Finding the biaxial strain in the (110) plane that gives ScAlN2 (P4/mmm) a chosen minimum direct gap

Calculations with r2SCANh, run in VASP, can tell us at which biaxial strain in the (110) plane the minimum direct gap of ScAlN2 (P4/mmm) comes to 1.765 eV, within a tolerance of 0.004 eV. Before these calculations, each structure was relaxed with another method, PBE. Only the following settings can be computed: -2, -1, 0, +1 and +2 %.

At +1 %, the starting point, the result is 1.844 eV.
The value is above the target, but from one run we cannot yet tell which way the setting should change. A second run at −1 % gives 1.802 eV.
A straight line through the last two runs reaches the target at about −2.8 %. The nearest available setting is −2 %, which gives 1.762 eV.
The target of 1.765 eV has now been reached closely enough, and the search finishes after three runs.